**How the lattice parameter b of MgTi2O5 (Cmcm) depends on share of Ti replaced by Zr**

At what share of Ti replaced by Zr does the lattice parameter b of MgTi2O5 (Cmcm) come to 10.277 Å, to within 0.030 Å? I looked for it with SevenNet-0+D3(BJ), run in SevenNet. Any run would have to use one of 0, 25, 50, 75 and 100 %.

At 25 %, the first result is 9.953 Å. That lies below the target. A second run at 0 % was needed to find the direction. It gives 9.778 Å. From the last two runs, a linear estimate gives about 71 %. The closest available choice is 75 %. The result there is 10.278 Å. This is close enough to 10.277 Å. The search ends after three runs.